# Si6Ge (R3m): determination of the biaxial strain in the (0001) plane required for a specified minimum direct gap

The aim is to establish, by LDA calculations in SIESTA, the biaxial strain in the (0001) plane at which the minimum direct gap of Si6Ge (R3m) equals 1.007 eV to within 0.030 eV. Runs are limited to -1, 0, +1 and +2 %, and no intermediate settings are available.

A first calculation at 0 % yields 1.250 eV. The result exceeds the target, but one run cannot show the trend. A second run at +2 % gives 0.760 eV. A straight line through the last two runs suggests +1.0 %. The nearest setting that can be used is +1 %, giving 1.016 eV. This meets the target of 1.007 eV within tolerance. The search is complete after three runs.